**Finding a crystal with a given band gap among crystals of space group Cm**

This search runs through 11 crystals of space group Cm, one calculation at a time, until one has a band gap of 2.40 eV, within 0.10 eV. All calculations use r2SCAN in VASP.

For each of the candidates, the formation energy is known from previous calculations:

```
candidate    formation energy (eV/atom)
Al2InBN4                         -0.833
Zn3CdTeSeS2                      -0.748
Al2InBi2As                       -0.164
Ga3InO6                          -1.954
GaIn4As5                         -0.395
Mg5Zn3Se4S4                      -1.287
SrCa5Li3Pt3                      -0.535
Mg4ZnCdO6                        -2.405
ZrSnPb2S6                        -0.828
Ta2W4C3N3                        -0.572
Mg2Zn3O5                         -2.156
```

Among crystals of space group Cm, a higher formation energy has mostly gone together with a smaller band gap in earlier results, and the search makes use of this.

The first candidate is GaIn4As5, whose band gap comes out at 0.15 eV. The last result lies below the target, which calls for a lower formation energy. The candidate Ga3InO6, at -1.954 eV/atom, yields 2.26 eV. A linear estimate from the two latest results suggests a formation energy of roughly -2.057 eV/atom. Among those not yet tried, Mg2Zn3O5 is nearest, with -2.156 eV/atom. Its result is 2.09 eV. The result for Mg2Zn3O5 moved away from the target, against the rule of thumb, so the formation energy is not all that counts. The search goes on. Since the value falls short, the search moves to Mg4ZnCdO6, whose formation energy of -2.405 eV/atom is lower. It gives 2.42 eV. This is close enough to the target of 2.40 eV, so this crystal is the one the search was looking for, found after four runs.